# Density among crystals that contain phosphorus

Our aim was to find a candidate among 10 crystals that contain phosphorus with a density within 0.1 g/cm³ of 3.9 g/cm³. The calculations were done one crystal at a time in VASP with r2SCAN.

The table below lists the mean atomic mass of each candidate, which we already know.

<table>
<tr><th>candidate</th><th>mean atomic mass (u)</th></tr>
<tr><td>Ti3CuAgP6TeO24 (R3)</td><td>28.12</td></tr>
<tr><td>K4MgAsP (R3m)</td><td>40.94</td></tr>
<tr><td>AlGaAsP (I2_12_12_1)</td><td>50.65</td></tr>
<tr><td>Al3AsP2 (I-4m2)</td><td>36.30</td></tr>
<tr><td>AlInP2 (P-4m2)</td><td>50.94</td></tr>
<tr><td>HfGeSn2P4 (Cm)</td><td>76.55</td></tr>
<tr><td>B2SbP (P-4m2)</td><td>43.59</td></tr>
<tr><td>NaPF6 (Fm-3m)</td><td>20.99</td></tr>
<tr><td>In2BiP (P-4m2)</td><td>117.40</td></tr>
<tr><td>P2O3 (P4_2/mcm)</td><td>21.99</td></tr>
</table>

For crystals that contain phosphorus, a higher mean atomic mass usually goes along with a higher density, based on earlier results. This helped us choose the next candidate. The first candidate is HfGeSn2P4, and its density comes out as 4.8 g/cm³. This is too high, so next we tried a crystal with a lower mean atomic mass: AlGaAsP, whose mean atomic mass is 50.65 u. It gives 3.9 g/cm³. That is close enough, so this is the one.